At which strain along [110] under uniaxial stress does the volume per atom of HfO2 (P4_2/nmc) reach 10.890 Å³, within 0.010 Å³? I answered this with PBEsol calculations in the unnamed code. I have -1, 0, +1 and +2 % to choose from when setting up runs, and nothing in between.

Starting at 0 %, I get 10.955 Å³.

The result so far is too high. Since stretching a crystal usually gives it more volume, I moved to -1 %, which gives 10.894 Å³. This lies within the tolerance, which ends the search after two runs.